## Finding the biaxial strain in the (001) plane at which Ge3Sn5 (P-43m) reaches a target strain normal to the plane

At which biaxial strain in the (001) plane does the strain normal to the plane of Ge3Sn5 (P-43m) reach 2.246 %, within 0.200 %? I answer this with PBE calculations in CP2K. Available settings: -2.4, -1.2, +1.2 and +2.4 %. Calculations at other settings are not possible.

Run one, at -1.2 %: 1.065 %. My current result is too low, and a crystal that is stretched in a plane usually gets thinner across it. I therefore chose -2.4 % and obtained 2.128 %. This result lies within the tolerance of the target, and I stop after two runs.